This search covered 13 crystals that contain arsenic and sought a band gap of 0.448 eV, within 0.060 eV. Each candidate was calculated individually with HSEsol using the unnamed plane-wave code. Structural relaxation had been performed beforehand with r2SCAN. Each candidate is listed below together with its known mean atomic mass.

```
candidate   structure  mean atomic mass (u)
GaB5As6            Cm                  47.8
SrAgAs       P6_3/mmc                  90.1
Al2In2As3P       Fmm2                  67.4
Ga5Sb3As2        Imm2                  86.4
In5Bi2AsP2         Cm                 112.9
Al3BAsP3         Pmm2                  32.4
Al2In2As3P       Pmm2                  67.4
ZnSnAs2         P-4m2                  83.5
Ga2SbAs          Pmm2                  84.0
TaSiAs         P4/nmm                  94.7
In5Sb2AsP2        R3m                  95.4
GaIn2As3        I-4m2                  87.4
In3AsP2          Imm2                  80.2
```

Previous results on crystals that contain arsenic showed the mean atomic mass and the band gap mostly moving in opposite directions, those with a higher mean atomic mass having a smaller band gap. This guided the search.

First, 0.637 eV was obtained for Ga2SbAs. The result exceeded the target, so a candidate with a higher mean atomic mass was calculated next. For SrAgAs, with 90.1 u, the result was 0.279 eV. From a straight line through the two latest results, the target was expected near a mean atomic mass of 87.2 u. We therefore calculated GaIn2As3, with 87.4 u, and obtained 0.415 eV. This crystal was therefore identified as the one sought, and the search ended after three runs.